We search 15 crystals that contain potassium for one with a band gap of 1.783 eV to within 0.200 eV, running PBEsol calculations in FLEUR one candidate at a time. We took structures that had already been relaxed with r2SCAN.

Here are the candidates together with their known mean atomic mass.

| candidate | mean atomic mass (u) |
|---|---|
| KSn2 (cubic Laves) | 92.2 |
| Rb2KInF6 (Fm-3m) | 43.9 |
| KNbO3 (cubic perovskite) | 36.0 |
| KTaO3 (R-3) | 53.6 |
| CsKF2 (P4/mmm) | 52.5 |
| Cs2KInI6 (Fm-3m) | 118.1 |
| KNbO3 (R3m) | 36.0 |
| KBi2 (cubic Laves) | 152.4 |
| KZn2 (cubic Laves) | 56.6 |
| KIn6Cu4 (P-6m2) | 89.3 |
| K2Y2S3O (Pm) | 46.0 |
| KMgP (P4/nmm) | 31.5 |
| KSnP (P6_3mc) | 62.9 |
| K2PtCl6 (Fm-3m) | 54.0 |
| RbKCa2F6 (Fm-3m) | 31.9 |

Among crystals that contain potassium, a higher mean atomic mass has mostly gone with a smaller band gap in earlier results, which helps us decide what to try.

1. For K2Y2S3O, the first candidate, we obtain 2.234 eV.
2. With the result above the target, the next choice is KTaO3, which has a higher mean atomic mass of 53.6 u. Its result is 4.611 eV.
3. This time the rule of thumb fails: KTaO3 takes us further from the target, which shows that the mean atomic mass alone does not decide the outcome. We continue. Since the result is above the target, we pick a crystal with a higher mean atomic mass, namely KSn2 (92.2 u). It gives 0.000 eV.
4. Linear estimate from the last two results: a mean atomic mass of about 77.3 u. The nearest remaining candidate is KIn6Cu4, with 89.3 u, and it gives 0.000 eV.
5. That is too low, so the next candidate should have a lower mean atomic mass: KSnP, with 62.9 u. It gives 0.777 eV.
6. Too low. We move to K2PtCl6, whose mean atomic mass is lower at 54.0 u, and get 1.657 eV.

That lies close enough to 1.783 eV, so this is the crystal the search was meant to find.